# Finding a match for a specified longitudinal speed of sound among crystals of three elements

We searched among 16 crystals of three elements for one with a longitudinal speed of sound of 5.68 km/s, within 0.20 km/s, calculating the longitudinal speed of sound with MACE-MPA-0 in MACE for one candidate at a time.

For all candidates, the mean atomic mass is available in advance and is summarized below.

```json
[
  {"candidate": "Ta3As2P", "structure": "Imm2", "mean atomic mass (u)": 120.6},
  {"candidate": "ScInO3", "structure": "Cm", "mean atomic mass (u)": 41.6},
  {"candidate": "Ni2SiGe", "structure": "P2_1/m", "mean atomic mass (u)": 54.5},
  {"candidate": "GeTeO4", "structure": "Cmmm", "mean atomic mass (u)": 44.0},
  {"candidate": "NaNbO3", "structure": "R3c", "mean atomic mass (u)": 32.8},
  {"candidate": "Zr2VN3", "structure": "P-3m1", "mean atomic mass (u)": 45.9},
  {"candidate": "Ca2Zn3O5", "structure": "R3m", "mean atomic mass (u)": 35.6},
  {"candidate": "Sn5Te2Se3", "structure": "R-3m", "mean atomic mass (u)": 108.6},
  {"candidate": "Fe2Co2Pd", "structure": "R3m", "mean atomic mass (u)": 67.2},
  {"candidate": "MnZnTe2", "structure": "C2/m", "mean atomic mass (u)": 93.9},
  {"candidate": "Si5GeSn2", "structure": "Cmm2", "mean atomic mass (u)": 56.3},
  {"candidate": "ZrNbSi", "structure": "P3m1", "mean atomic mass (u)": 70.7},
  {"candidate": "TiAl2Mo", "structure": "Pmmm", "mean atomic mass (u)": 49.4},
  {"candidate": "TiVC", "structure": "P4/nmm", "mean atomic mass (u)": 36.9},
  {"candidate": "TiMnSb2", "structure": "P-3m1", "mean atomic mass (u)": 86.6},
  {"candidate": "Y4GaN5", "structure": "R-3m", "mean atomic mass (u)": 49.5}
]
```

Among crystals of three elements, earlier results indicate that a higher mean atomic mass is mostly accompanied by a lower longitudinal speed of sound. This relation was used to select the next candidate.

The initial calculation, for TiMnSb2, gives 3.96 km/s. This is below the target, so we turned to a crystal with a lower mean atomic mass, namely Si5GeSn2 (56.3 u), which gives 5.33 km/s. Going by a linear estimate through the last two results, the target lies at a mean atomic mass near 48.6 u. Among the remaining crystals, TiAl2Mo is closest with 49.4 u, and it gives 6.78 km/s. A straight line through the last two results puts the target at a mean atomic mass of about 54.6 u. Of the candidates left, Ni2SiGe comes nearest, with 54.5 u. It gives 5.82 km/s. This crystal is therefore the one sought, and the search ended after four runs.